Which of the point defects in crystals that contain aluminium has the wanted substitution energy

The target is a substitution energy of 1.79 eV, within 0.30 eV. There are 15 point defects in crystals that contain aluminium to choose from. Candidates are calculated one by one, using PET-OMat-S+D3(BJ) in UPET.

The change in volume per atom of every candidate is known from earlier calculations. Here they are.

```
candidate     crystal structure                      defect  change in volume (%)
LuAl2BiO6                    R3  Sc-doped, cell of 40 atoms                 -1.41
AlGa3P4                   P-43m  Fe-doped, cell of 32 atoms                 -0.73
Al3In2Sb5                   R3m  Pb-doped, cell of 30 atoms                  2.38
Al2Fe                      Fddd  Mn-doped, cell of 48 atoms                  0.23
Al2CS                      P3m1  Ga-doped, cell of 36 atoms                  0.15
LiAlO2                 P4_12_12  Na-doped, cell of 32 atoms                  2.85
Al2GaIn3N6                   Cm   C-doped, cell of 48 atoms                  0.59
SrLaAlO4                   I4mm  Pb-doped, cell of 35 atoms                  5.47
ScAlGa2N4                    Pm  Hf-doped, cell of 32 atoms                  0.32
GaAlN2                       Cm   C-doped, cell of 24 atoms                  1.25
AlGa2InO6                    R3  Pb-doped, cell of 40 atoms                  3.79
Al5GaN6                    P31m  As-doped, cell of 36 atoms                  4.60
Al2Ga3In3As8               P3m1  Si-doped, cell of 48 atoms                 -0.06
Al2In3As3P2                 R3m  Cd-doped, cell of 30 atoms                 -0.04
InAlN2                     P3m1  Ga-doped, cell of 36 atoms                  0.54
```

Among point defects in crystals that contain aluminium, a larger change in volume per atom mostly goes with a higher substitution energy. Earlier results show this. We use it to pick the next candidate. The first candidate is Pb-doped AlGa2InO6. Its substitution energy comes out at 6.76 eV. The result is above the target. A crystal with a smaller change in volume per atom is needed. C-doped Al2GaIn3N6 has a change in volume per atom of 0.59 %, and it gives 3.58 eV. The last two results define a straight line. That line meets the target at a change in volume per atom near -1.21 %. So Sc-doped LuAl2BiO6 is next, at -1.41 %. It yields -5.43 eV. That is too low. So the next crystal should have a larger change in volume per atom. The choice is Ga-doped InAlN2, with a change in volume per atom of 0.54 %. It gives 1.67 eV. The search ends here. This crystal is the one sought.